Adjusting the biaxial strain in the (001) plane to set the density of BN (zinc blende)

Using PBE in VASP, we look for the biaxial strain in the (001) plane at which the density of BN (zinc blende) equals 3.51 g/cm³ to within 0.01 g/cm³. The choice is limited to -2.4, -1.6, -0.8 and 0 %. Runs at other settings are not possible.

The search begins at 0 %, with a result of 3.46 g/cm³. The result so far is too low, and stretching a crystal usually lowers its density. On that basis the search continues with −0.8 %, which returns 3.50 g/cm³. This meets the target of 3.51 g/cm³ within the tolerance, so no further runs are needed.